Here it is shown how the biaxial strain in the (010) plane can be found at which the volume per atom of Be3Cu (C2/m) equals 8.35 Å³ to within 0.01 Å³. Each run is a calculation with LDA in VASP. It should be kept in mind that runs are possible at -3, -2, -1 and 0 % and at no other settings.

First, the calculation is run at -1 %, giving 8.33 Å³. The result obtained so far is too low. This can be corrected by using the fact that stretching a crystal usually gives it more volume. On that basis 0 % is chosen, giving 8.39 Å³. No available setting gives a result within the tolerance. The target, 8.35 Å³, falls between the results of -1 % and 0 %, which are adjacent settings. Of these, -1 % comes closest, with 8.33 Å³. If a straight line is drawn between the two results, it meets the target at roughly -0.7 %.